We look for a crystal among 10 crystals that contain lithium whose band gap is 3.11 eV, to within 0.10 eV. Candidates are calculated one by one with WC in ABINIT 10.8.3.

Each candidate's mean atomic mass is known in advance and appears in the table below.

```
candidate,structure,mean atomic mass (u)
Li6SbAs,P4/mmm,29.8
LiGa2Ru,Heusler,61.9
KLiTe,P4/nmm,57.9
Li2Te,antifluorite,47.2
LiCdPtSn,F-43m,108.3
LiInTe2,P3m1,94.2
LiTiAlPd,F-43m,47.1
LiO,P4_2/mnm,11.5
Li3As,Fm-3m,23.9
Li3Sb,Fm-3m,35.6
```

For crystals that contain lithium, earlier results suggest that a higher mean atomic mass usually comes with a smaller band gap, and the search follows this. For the first candidate, LiTiAlPd, the band gap comes out as 0.85 eV. Too low. Moving to a lower mean atomic mass, the search takes LiO, at 11.5 u, which returns 3.17 eV. The search therefore ends with this crystal.